For HfO2 (P4_2/nmc), the pressure is sought at which the elastic constant C33 equals 307.7 GPa within a tolerance of 5.0 GPa. The elastic constant C33 is calculated with PET-OMAD-S using UPET. Calculations are available only at 0, 2.5, 5 and 7.5 GPa.

At 5 GPa, the starting point, the calculation gives 345.8 GPa. The value lies above the target, but with only one point the direction in which to proceed is undetermined. A run at 2.5 GPa gives 317.4 GPa. The result approached the target without reaching it, so the search continues in the same direction. At 0 GPa the value is 292.6 GPa. Between the neighbouring settings 0 GPa and 2.5 GPa the result passes through 307.7 GPa, but neither setting gives a value within the tolerance. The closest result, 317.4 GPa, belongs to 2.5 GPa. A linear estimate places the target at about 1.5 GPa.